## Tuning the volume per atom of ScZnAlO4 (R3m) by biaxial strain in the (0001) plane

Goal: a volume per atom of 10.49 Å³ for ScZnAlO4 (R3m), within 0.02 Å³, set by biaxial strain in the (0001) plane. All runs are rigid-ion Morse calculations in LAMMPS. Only the following settings are available for runs: -1.5, -0.75, 0, +0.75 and +1.5 %.

The first run, at +0.75 %, gives 10.73 Å³. The value is too high. Since stretching a crystal usually gives it more volume, the next run uses −0.75 %, which gives 10.58 Å³. The last two runs, joined by a straight line, meet the target at roughly −1.65 %. The next run is at −1.5 %: 10.50 Å³. The result lies within the tolerance, and no further runs are needed.

All runs are collected in the following table in the order of execution.

| strain (%) | volume per atom (Å³) |
|---|---|
| 0.75 | 10.73 |
| −0.75 | 10.58 |
| −1.5 | 10.50 |